## The biaxial strain in the (0001) plane required for a prescribed volume per atom in CdSiAs2 (R3m)

For CdSiAs2 (R3m), I determine with PET-MAD-S 1.6 calculations in UPET 0.3.1 the biaxial strain in the (0001) plane at which the volume per atom comes to 25.8 Å³ within 0.1 Å³. I could only run calculations at -2.4, -1.2, 0, +1.2 and +2.4 %, so the answer is restricted to these settings.

A first calculation at 0 % results in 25.0 Å³.

At this point my result was too low. It is known that stretching a crystal usually gives it more volume, so the next setting I chose was +2.4 %, and it yielded 25.8 Å³.

This is close enough to 25.8 Å³ to meet the tolerance, and I stopped there.